The question considered is which biaxial strain in the (001) plane brings the minimum direct gap of LaSF (P4/nmm) to 1.31 eV, with a tolerance of 0.02 eV. It is answered by PBEsol calculations in VASP. Results exist for the settings -1.5, 0, +1.5 and +3 % only. Intermediate settings were not computed.

The first run, at 0 %, gives 1.28 eV. The value is too low, and a single point does not indicate the direction of change. A second run at +3 % gives 1.46 eV. The target lies between the results at 0 % and +3 %, so the next run is made at +1.5 %, between them. It gives 1.37 eV. No setting meets the tolerance. The target of 1.31 eV lies between the results for the neighbouring settings 0 % and +1.5 %, but neither is close enough. The closer of the two is 0 %, with 1.28 eV. A straight line between the two results reaches the target at about +0.5 %.